Here we have 14 crystals that contain magnesium, and we look for one with a band gap of 0.94 eV, within 0.10 eV. The band gap is calculated for one candidate at a time with LDA in ABINIT. The crystal structures themselves come from an earlier relaxation with PBEsol, a separate method. Here is the mean atomic mass of each candidate, which is already known:

| candidate | mean atomic mass (u) |
|---|---|
| MgZn2O3 (Cmc2_1) | 33.8 |
| SrMgTi2O6 (I-42m) | 30.4 |
| MgBe2N2 (P-3m1) | 14.1 |
| MgH2 (Pbcn) | 8.8 |
| Mg2ZnO3 (P-3m1) | 27.0 |
| Mg2SeS (P3m1) | 39.9 |
| Mg2ZrTiO6 (P4/mmm) | 28.4 |
| BaMg2Sb2 (P-3m1) | 85.9 |
| MgMn (CsCl type) | 39.6 |
| Mg2PbN2 (P-3m1) | 56.8 |
| SrMg2Sb2 (P-3m1) | 76.0 |
| MgZnO2 (R-3m) | 30.4 |
| MgSiN2 (I-42d) | 20.1 |
| MgB2 (P6/mmm) | 15.3 |

Here is a helpful pattern from earlier results: among crystals that contain magnesium, the band gap mostly falls as the mean atomic mass rises. So we let the mean atomic mass guide our choice. The first candidate is MgH2, which gives 3.28 eV. Too high. So we look for a higher mean atomic mass and choose Mg2SeS, at 39.9 u. Its result is 2.62 eV. To bring the value down, we go to a crystal with a higher mean atomic mass: SrMg2Sb2, at 76.0 u. This gives 0.87 eV. That is the crystal we wanted. The search ends here.